# Tuning the minimum direct gap of BaZrN2 (P4/nmm) through the pressure

The question was what pressure brings the minimum direct gap of BaZrN2 (P4/nmm) to 1.570 eV, give or take 0.009 eV. I searched for the answer with MGGAC in VASP 6.6.1. I should mention that the geometries were relaxed beforehand with r2SCAN. Of all the settings, only 0, 4, 8, 12 and 16 GPa are open to me for runs.

My first run, at 0 GPa, gave 1.668 eV.

The value from my first run was too high, and that run had used the last setting available in that direction. That left one side only, so I tried 4 GPa and got 1.620 eV.

The last two runs, joined by a straight line, point to about 8.2 GPa. I went with 8 GPa, the closest I could do, which gave 1.574 eV.

That falls within the tolerance, so I did not need further runs. It took three runs in all.